Which of 10 point defects in crystals that contain cadmium has a change in volume per atom of -0.97 %, within 0.20 %? We compute the change in volume per atom one candidate at a time with r2SCAN in the unnamed plane-wave code.

The table lists the distance to the site's neighbours of each candidate, taken from earlier calculations.

| candidate | crystal structure | defect | mean distance to neighbours (Å) |
|---|---|---|---|
| Cd5SeS4 | R3m | N-doped, cell of 30 atoms | 2.183 |
| CdHg4Te5 | I-4m2 | Bi-doped, cell of 30 atoms | 3.048 |
| MgCdSeS | Pmm2 | As-doped, cell of 32 atoms | 2.626 |
| CdSiAs2 | I-42d | 10% Ga | 2.541 |
| MgCd4Te4S | Cm | As-doped, cell of 50 atoms | 2.587 |
| CdCuAgSiTe4 | I-4 | 20% Pb | 3.089 |
| MgZnCd2S4 | P3m1 | B-doped, cell of 32 atoms | 1.971 |
| Cd4Te3Se | Pm | Ga-doped, cell of 32 atoms | 2.704 |
| CdCuAgSiSe4 | I-4 | Zn-doped, cell of 32 atoms | 2.544 |
| CdHgS2 | Pna2_1 | Au-doped, cell of 32 atoms | 2.482 |

Among point defects in crystals that contain cadmium, a larger distance to the site's neighbours has mostly gone with a larger change in volume per atom in earlier results. The choice follows this.

Starting with N-doped Cd5SeS4, the change in volume per atom comes out as -3.10 %. Since the value is too low, we pick CdSiAs2 with 10% Ga with its larger distance to the site's neighbours (2.541 Å) and obtain -0.13 %. By a straight line through the last two results, the target lies at a distance to the site's neighbours of about 2.440 Å. The closest remaining crystal, Au-doped CdHgS2 (2.482 Å), gives -1.00 %. That matches -0.97 % within tolerance, and this crystal is the one looked for, found after three runs.